The pressure at which Ni4PdPt3Si8 (Pm) reaches a target volume per atom

We searched for the pressure at which the volume per atom of Ni4PdPt3Si8 (Pm) equals 12.5 Å³ to within 0.1 Å³. All runs used PET-OMat-S as implemented in UPET. Runs can be performed at 0, 5, 10 and 20 GPa, and at no other setting.

A first calculation at 0 GPa yielded 13.8 Å³.

So far the result is too high. It is known that pressure lowers the volume per atom. The search therefore moves to 5 GPa. There the value is 13.4 Å³.

Drawing a straight line through the last two results gives about 16.2 GPa for the target. The closest setting available, 20 GPa, gave 12.5 Å³.

This meets the tolerance. In total, the search required three runs.

The table that follows reports each run in the order of calculation.

```
pressure (GPa)  volume per atom (Å³)
0                               13.8
5                               13.4
20                              12.5
```